Locating the biaxial strain in the (0001) plane at which VMn4Cr2W (R-3m) reaches a target density of states near the Fermi level

VMn4Cr2W (R-3m): the biaxial strain in the (0001) plane is sought at which the density of states near the Fermi level equals 1.383 states/eV per atom within 0.004 states/eV per atom. Runs use PBEsol in Quantum ESPRESSO. Runs are available only at 0, +0.75, +1.5 and +2.25 %.

The search begins at 0 %, with a result of 1.298 states/eV per atom. The first run used the setting at one end of the range, and its value came out too low. That leaves only the settings on one side, so +0.75 % is tried next. It gives 1.334 states/eV per atom.

The last two runs, joined by a straight line, put the target near +1.77 %. The run at +1.5 %, the closest setting available, gives 1.361 states/eV per atom. By a linear estimate the target lies at about +2.11 %. The next run is at the nearest available setting, +2.25 %: 1.385 states/eV per atom. The result lies within tolerance. Total: four runs.